The search concerns Sn3PbS4 (R-3m): which pressure gives a mean nearest-neighbour distance of 2.86 Å, within 0.01 Å? It is carried out with r2SCAN in VASP 6.6.1. Only the settings 0, 1.5, 3, 4.5 and 6 GPa can be used for runs.

The first run is made at 0 GPa. Result: 2.91 Å. The value so far is too high. Since pressure usually brings the atoms closer together, 1.5 GPa was run next. It gave 2.89 Å.

The step went the right way and fell short, so 3 GPa is tried next. It gives 2.86 Å. With this, the target of 2.86 Å is matched within the tolerance. The search ends here.